Matching the maximum zone-centre phonon frequency without LO shift of Ni6MoSi6 (P6/mmm) to a goal through the biaxial strain in the (0001) plane

The question here is at which biaxial strain in the (0001) plane the maximum zone-centre phonon frequency without LO shift of Ni6MoSi6 (P6/mmm) reaches 432.20 cm⁻¹, within 2.00 cm⁻¹. We answer it with MACE-MPA-0 calculations in MACE. The available settings are limited to -1.2, 0, +1.2 and +2.4 %.

The first run, at -1.2 %, gives 461.64 cm⁻¹.

The first run already used a setting at one end of the range, and its result came out too high. That leaves only the settings on one side, so the next run uses +1.2 %, which gives 433.27 cm⁻¹. This run hits the target. At +1.2 % the value is 433.27 cm⁻¹, and we needed two runs to get there.